# Tuning the basal-plane product of resistivity and mean free path of Sn (I4_1/amd) by biaxial strain in the (001) plane

Which biaxial strain in the (001) plane gives Sn (I4_1/amd) a basal-plane product of resistivity and mean free path of 7.989 ×10⁻¹⁶ Ω m², within 0.010 ×10⁻¹⁶ Ω m²? Runs with PBEsol in the unnamed code settle it. The search is limited to -2.4, -1.6, -0.8 and 0 %, as runs at other settings are not possible.

A run at 0 % yields 7.856 ×10⁻¹⁶ Ω m². Starting at the extreme setting left a value that is too low. Every remaining setting lies on one side. The next run uses -0.8 % and gives 7.864 ×10⁻¹⁶ Ω m². The direction holds, so the next run continues to -1.6 %. It gives 7.989 ×10⁻¹⁶ Ω m². This is within the tolerance of the target, so the search ends.